The question is at which pressure the mean nearest-neighbour distance of Co3PtSi2Ge2 (Pm) reaches 2.284 Å, within 0.002 Å. Calculations with LDA in VASP are used to answer it. It should be recorded that runs were possible at 0, 3, 6 and 12 GPa and at no other settings.

Starting at 0 GPa, the calculation yielded 2.303 Å.
Given that pressure usually brings the atoms closer together, a value that is too high indicates on which side the next setting should lie. Accordingly, 6 GPa was chosen and gave 2.284 Å.
The result agrees with the target of 2.284 Å within the tolerance, so no further runs are needed. The search took two runs.